**Finding the biaxial strain in the (0001) plane that gives ZnGaAsS (R3m) a chosen mean nearest-neighbour distance**

For ZnGaAsS (R3m), what biaxial strain in the (0001) plane gives a mean nearest-neighbour distance of 2.3573 Å within 0.0010 Å? Calculations with r2SCAN+D3(BJ)-ATM, done in the unnamed code, will tell us. The calculations can only be run at the following settings: -1.6, -0.8, 0, +0.8 and +1.6 %.

To start, we try 0 %, which gives 2.3672 Å. The result so far is too high. Since stretching a crystal usually moves its atoms apart, the next setting should lie on the side that corrects this, so we ran -1.6 %, which gave 2.3535 Å. The last two runs define a straight line, and it meets the target at about -1.16 %. Since -0.8 % is the nearest setting we can use, we run there and find 2.3603 Å. The target of 2.3573 Å falls between the results of the neighbouring settings -1.6 % and -0.8 %. Because neither result is within the tolerance and there is nothing in between to try, the search ends here. The closest result, 2.3603 Å, comes from -0.8 %. A straight-line estimate between the two gives about -1.15 %.